### Finding the share of Al replaced by In that gives AlN (zinc blende) a chosen density

The task here is to find the share of Al replaced by In that brings the density of AlN (zinc blende) to 5.4 g/cm³, with a tolerance of 0.2 g/cm³. The answer comes from calculations with r2SCAN using VASP. Calculations are available only at the following settings: 0, 25, 50, 75 and 100 %.

The search begins at 100 %, where the result is 6.8 g/cm³.

Since the first run already sat at one end of the range of settings and its value was too high, the remaining candidates all lie on one side of it. Of these, 50 % comes next, and it gives 5.5 g/cm³. The search therefore ends after two runs, since the result is within the tolerance.